At which share of Sn replaced by Pb does the mean nearest-neighbour distance of Sn2SeS (single layer) reach 2.702 Å, within 0.004 Å? This is determined here through PBEsol calculations in GPAW 26.7.0. Only the settings 0, 25, 50, 75 and 100 % are accessible to the calculations.

The run at 50 % returns 2.663 Å. This is too low. As a single run does not show which direction to take, a second run is made at 100 %. It gives 2.709 Å. Since the target falls between the values at 50 % and 100 %, the next run is made at 75 %, between them, and yields 2.691 Å. No available setting meets the tolerance. The target of 2.702 Å lies between the results for 75 % and 100 %, which are neighbouring settings, yet neither result is close enough. The nearest is 100 %, with 2.709 Å. Linear interpolation between the two results reaches the target at about 90 %.